## Worked example: tuning the uniaxial stress of MgZnO2 (P-6m2) through the strain along [1-100] under uniaxial stress

Problem: at which strain along [1-100] under uniaxial stress does the uniaxial stress of MgZnO2 (P-6m2) reach -1.4 GPa, within 0.2 GPa? We answer this with PET-OMat-S calculations in UPET. Calculations are available only at the following settings: -2, -1, +1 and +2 %.

To start, we try +1 %, which gives 1.0 GPa. Recall that more stretching needs more tensile stress. The value so far being too high, the next run takes -2 %, and the result is -1.9 GPa.

With the target between the values for -2 % and +1 %, we choose -1 % in between and find -1.0 GPa. No setting meets the target of -1.4 GPa. Its value falls between the results for -2 % and -1 %, which are neighbours, but both miss it. Of the two, -1 % comes closest at -1.0 GPa, and linear interpolation places the target at about -1.4 %.